Searching crystals that contain caesium for a chosen volume per atom

This search goes through 10 crystals that contain caesium to find a volume per atom of 34.2 Å³, within 0.5 Å³. One candidate is calculated at a time, using LDA in the unnamed plane-wave code.

The known mean atomic masses of the candidates are listed below.

```
candidate             structure  mean atomic mass (u)
Cs2TiI5Br                  I4mm                114.23
Cs2TiI2BrCl3                 Cm                 83.75
Cs2TaNbO6                P4/mmm                 63.57
Cs2CdPbBr6                 Pmm2                106.49
CsRb4                      C2/m                 94.96
Cs2MgPbBr6                 Pmm2                 97.67
Cs2SnI5Br                  I4mm                122.10
Cs2RbTaS8                 I-42m                 65.73
CsPbCl3        cubic perovskite                 89.29
Cs2Pb2IBr2Cl3              Pmm2                107.33
```

Earlier results for crystals that contain caesium show that those with a higher mean atomic mass mostly have a larger volume per atom. This guides the choice of the next candidate.

Cs2TaNbO6 is calculated first. The result is 13.4 Å³.

Since the value is too low, CsPbCl3 is chosen next for its higher mean atomic mass, 89.29 u. It gives 33.8 Å³.

This is the crystal the search was aiming for.